Search over thickness of a film with (001) faces for a target minimum direct gap in MgF2 (rutile)

Calculations with rVV10 in VASP 6.6.1 were run to find the thickness of a film with (001) faces that brought the minimum direct gap of MgF2 (rutile) to 5.806 eV within 0.010 eV. Before these calculations, all structures were relaxed with PBEsol. Only the settings 4.6, 7.6, 10.7 and 13.7 Å were available for runs.

The first run, at 7.6 Å, gave 5.703 eV. Too low. A further run at 4.6 Å was made to establish the direction and returned 5.413 eV. That step was in the wrong direction. A run at 13.7 Å on the opposite side followed and returned 5.846 eV. A run at 10.7 Å, between 7.6 Å and 13.7 Å, was made next because the target lay between their results. It gave 5.809 eV. The tolerance was met, and the search ended here.